### Finding the biaxial strain in the (0001) plane at which La5YO9 (R3) reaches a given minimum direct gap

Using PBEsol in SIESTA 5.4.2, we search for the biaxial strain in the (0001) plane at which the minimum direct gap of La5YO9 (R3) lies within 0.010 eV of 3.906 eV. Before these calculations, the structures were relaxed with PBE, a different method. The setting cannot be varied freely here, because results can be obtained at 0, +1.2, +2.4 and +3.6 % and at no other values.

At +2.4 %, the starting point, the result is 3.824 eV.

That lies too low, but with only one result we cannot yet tell which way to move. A second run at +1.2 % gives 3.902 eV. The result is within the tolerance of the target, so we stop here, having made two runs.